## Finding the share of Ca replaced by Mg at which CaO (rock salt) reaches a target volume per atom

The volume per atom of CaO (rock salt) depends on the share of Ca replaced by Mg. Using PBEsol in VASP 6.6.1, we search for the setting that brings it to 12.13 Å³, within 0.20 Å³. Each run must use one of the following settings: 0, 25, 50, 75 and 100 %.

A first calculation is made at 100 %. The result is 9.33 Å³. An extreme setting was tried first. Its result falls short of the target, which leaves settings on one side only. Next: 50 %, with 11.76 Å³. The direction is correct, yet the step was too small. We proceed to 25 % and obtain 12.74 Å³. The settings 25 % and 50 % are neighbours, and the target of 12.13 Å³ lies between their results, but neither result is within the tolerance. The closer of the two is 50 %, with 11.76 Å³. A straight line between the two results reaches the target at about 41 %.